## Selecting among crystals of three elements by their effective electron masses

Which of 9 crystals of three elements reaches an effective electron mass of 0.21 mₑ within 0.01 mₑ? I address this with r2SCAN+D3(BJ) calculations in GPAW, one candidate after another. For the crystal structures, I relied on a prior relaxation performed with PBEsol. The table gives the minimum direct gap of every candidate, as obtained in earlier calculations.

```
candidate  structure  minimum direct gap (eV)
CuAg2Br3       P-3m1                     0.74
Cd3HgS4        P-4m2                     1.08
Al3AsP2         P3m1                     2.90
CaBe2Sb2       P-3m1                     1.33
Li2TeO4         Cmcm                     2.73
ZnHgSe2         P3m1                     0.36
CaBe2P2        P-3m1                     1.75
CaBe2As2       P-3m1                     1.75
Li2CuBr3       P-3m1                     2.70
```

Since earlier results for crystals of three elements mostly pair a larger minimum direct gap with a larger effective electron mass, I use the minimum direct gap to pick which candidate to try.

A first calculation for CaBe2As2 yields 0.39 mₑ.

Too high. A crystal with a smaller minimum direct gap comes next, namely CuAg2Br3 at 0.74 eV, which gives 0.21 mₑ.

This crystal matches the target of 0.21 mₑ within the tolerance, so it is the one I was looking for. The search took two runs.